The pressure is sought at which the maximum zone-centre phonon frequency without LO shift of MnS (rock salt) comes to 252.7 cm⁻¹ (tolerance 4.0 cm⁻¹). Method: PBE in VASP 6.6.1. Runs can be made at 0, 3, 6 and 12 GPa only.

The first run, at 0 GPa, gives 227.6 cm⁻¹.
Since the first run, at an end setting, already gave a value that is too low, only one side is left. Next: 3 GPa, giving 252.0 cm⁻¹.
This lies within the tolerance. Done after two runs.